For SiGe3 (P3m1), we searched for the biaxial strain in the (0001) plane that brings the mean nearest-neighbour distance to 2.42 Å, allowing a deviation of 0.01 Å, using r2SCAN as implemented in VASP. Runs are available at -4.5, -3, -1.5 and 0 % and at no other settings.

At −3 %, the starting point, the result is 2.37 Å. The value so far is too low. Since stretching a crystal usually moves its atoms apart, the next run moved to 0 %, which gave 2.42 Å. This is within the tolerance of the target value, so the search ends here after two runs.